Our question concerns Sr3SbAs (Pm-3m): for which pressure is its lattice parameter a equal to 5.7334 Å, within a tolerance of 0.0050 Å? We answer it by calculation, using GPAW with PBEsol. It should be kept in mind that runs are possible at 0, 0.5, 1, 1.5 and 2 GPa and at no other settings.

A first calculation is made at 0 GPa. The result is 5.7650 Å. The current value is too high. From physics we expect the following: pressure usually shortens the lattice parameters. Following this, we continue with 1 GPa and obtain 5.7086 Å. A linear estimate from the last two runs places the target near 0.56 GPa. The closest setting we can use is 0.5 GPa, and there the result is 5.7359 Å. This is within the tolerance of the target, so the search ends here after three runs.

For reference, every run from the preceding steps is collected in the following table, in the order of execution.

| pressure (GPa) | a (Å) |
|---|---|
| 0 | 5.7650 |
| 1 | 5.7086 |
| 0.5 | 5.7359 |